At which strain along [010] under uniaxial stress does PdPtSe4 (P2_1/c) reach a volume per atom of 22.40 Å³, within 0.03 Å³? We determine this by rev-vdW-DF2 calculations with VASP. Keep in mind that calculations are possible at 0, +1, +2 and +3 % and at no other settings.

Run 1 is made at 0 %. Result: 22.24 Å³. Known from physics: stretching a crystal usually gives it more volume. With the current value too low, the search moves to +1 % and obtains 22.42 Å³. With this, the target of 22.40 Å³ is met within the tolerance, and the search stops. For reference, interpolation between the runs gives about +0.89 % for exactly 22.40 Å³.